**Searching crystals that contain aluminium for a given effective hole mass**

This part of the data set asks which of 12 crystals that contain aluminium has an effective hole mass of 0.733 mₑ, within 0.070 mₑ. The effective hole mass is calculated for one candidate at a time with mBJ in VASP 6.6.1. The calculations use structures that had first been relaxed with r2SCAN. The following table collects the band gap of the candidates, as found in earlier calculations.

| candidate | structure | band gap (eV) |
|---|---|---|
| AlAgTeS | C2 | 1.9 |
| Y2AlIn3N6 | Cm | 1.4 |
| AlIn3SbAsP2 | Cm | 0.9 |
| Al2SnPbO6 | R3 | 2.3 |
| Al2BN3 | P3m1 | 5.5 |
| LaSc5Al2O12 | Cm | 5.0 |
| AlGa2In3N6 | Cm | 2.0 |
| BeAl2SiAs4 | I-42m | 1.9 |
| AlGaIn2Sb4 | P-4m2 | 0.7 |
| InAlSb2 | R3m | 1.0 |
| YScAlN3 | P3m1 | 1.3 |
| ScAlO3 | Imma | 4.7 |

Within crystals that contain aluminium, previous results show a link between the two properties: a larger band gap mostly means a larger effective hole mass. The next candidate is chosen with this in mind. The search begins with InAlSb2, which gives 0.153 mₑ. That is below the target. The next candidate therefore has a larger band gap: Al2SnPbO6, at 2.3 eV, which gives 1.984 mₑ. A linear estimate from the last two results places the target near a band gap of 1.4 eV. The closest remaining candidate is Y2AlIn3N6, at 1.4 eV. It gives 0.802 mₑ. The search stops here, since this crystal is the one that was looked for.